## Progress on finding a wanted formation energy among crystals of three elements

We search 12 crystals of three elements for one with a formation energy of -0.408 eV/atom, within 0.100 eV/atom, and calculate the formation energy with MACE-MPA-0 in MACE for one candidate at a time.

The following table collects the mean nearest-neighbour distance of the candidates from earlier calculations.

\begin{tabular}{lrr}
\hline
candidate & structure & mean nearest-neighbour distance (Å) \\
\hline
Cu6PtRh & P-6m2 & 2.606 \\
Hf2Ti3O10 & C2/m & 2.084 \\
Mg4Bi2O & I4/mmm & 2.389 \\
Zn2Sn3O5 & R-3m & 2.350 \\
Al5SbAs4 & R3m & 2.489 \\
Ti4TeO7 & Pmm2 & 1.971 \\
Zr4H7O & P-43m & 2.106 \\
Fe2CoNi2 & I4/mmm & 2.442 \\
CaPbO2 & Pmma & 2.321 \\
KLuTe2 & R-3m & 3.175 \\
Cu2AgSn & Pmm2 & 2.759 \\
CoNiSi & P3m1 & 2.326 \\
\hline
\end{tabular}

Among crystals of three elements, a larger mean nearest-neighbour distance mostly goes with a higher formation energy, according to earlier results. The search uses this to pick candidates. Our first calculation, for Cu2AgSn, yields a formation energy of 0.061 eV/atom. Too high. We therefore turn to Cu6PtRh, whose mean nearest-neighbour distance is smaller at 2.606 Å, and obtain -0.041 eV/atom. By linear estimate from the last two results, the target lies near a mean nearest-neighbour distance of 2.055 Å. The closest remaining candidate, Hf2Ti3O10 at 2.084 Å, gives -3.206 eV/atom. The linear estimate through the last two points is a mean nearest-neighbour distance of 2.545 Å. The nearest candidate still open is Al5SbAs4, with 2.489 Å. The result is -0.401 eV/atom. This crystal meets the criterion, and the search closes.